Among 11 crystals of space group Cm that contain nitrogen, one is sought whose band gap is 2.7 eV, within 0.1 eV. Each candidate is calculated in turn, using r2SCAN in VASP. The crystal structures had been relaxed with PBEsol before these calculations.

The mean atomic mass is already known for all candidates. It is given in the table below.

| candidate | mean atomic mass (u) |
|---|---|
| HfTiN2O | 54.1 |
| InB5N6 | 21.1 |
| AlGa2N3 | 34.7 |
| ScGa2N3 | 37.7 |
| Al2GaB2N5 | 21.5 |
| Hf2NbW2N5 | 88.8 |
| ZrHfTi2N4 | 52.7 |
| YAl4InN6 | 33.0 |
| CrMoN2 | 44.0 |
| HfW2SnN4O4 | 65.4 |
| AlInB3N5 | 24.4 |

Earlier results for crystals of space group Cm that contain nitrogen show that those with a higher mean atomic mass mostly have a smaller band gap. This guides the choice.

The first candidate is HfTiN2O. Its band gap comes out as 1.9 eV.

This is too low. So the next candidate should have a lower mean atomic mass. It is ScGa2N3, with a mean atomic mass of 37.7 u. It gives 2.6 eV.

This crystal is the one sought. The search took two runs.